Among 12 crystals that contain titanium, I searched for the one whose mean nearest-neighbour distance is 2.486 Å, with a tolerance of 0.020 Å. I calculated the mean nearest-neighbour distance for each candidate in turn using GFN1-xTB in tblite 0.8.0.

Since the mean atomic mass was already available for all candidates, I collected it in this table.

| candidate | mean atomic mass (u) |
|---|---|
| Ti3CN2 (I4/mmm) | 31 |
| Ti4VCrC4 (C2/m) | 34 |
| TiV2MoN4 (P3m1) | 38 |
| Ti5C2N3 (C2/m) | 31 |
| TiW2MoS8 (Pmm2) | 64 |
| TiSi5C6 (P3m1) | 22 |
| Ti3CN2 (C2/m) | 31 |
| ZrTi3Se8 (P-4m2) | 72 |
| TiSi4GeN8 (Pm) | 25 |
| TiN (R3m) | 31 |
| Ti3V2C2N3 (R3m) | 31 |
| Ti4MoC5 (R-3m) | 35 |

I chose the next candidate based on earlier results for crystals that contain titanium, where a higher mean atomic mass usually comes with a larger mean nearest-neighbour distance.

1. For Ti3CN2 (I4/mmm), the first candidate, I got a mean nearest-neighbour distance of 2.067 Å.
2. Because the result was too low, I looked for a higher mean atomic mass and chose ZrTi3Se8 at 72 u. I got 2.489 Å.

I took this crystal as the answer, having made two runs.